A mean nearest-neighbour distance of 2.6772 Å, within 0.0009 Å, is targeted for PdTe2 (CdI2 type) by varying the thickness of a film with (10-10) faces. All runs were made in Quantum ESPRESSO 7.5 with PBE. It should be kept in mind that calculations are possible at 7.1, 10.6, 14.1 and 17.6 Å and at no other settings.

The initial run was done at 10.6 Å and yields 2.6804 Å.

The value is above the target. Since a single run does not show which way to go, a second one was made at 7.1 Å, giving 2.6774 Å. The target of 2.6772 Å is thus met within tolerance, and the search stops here.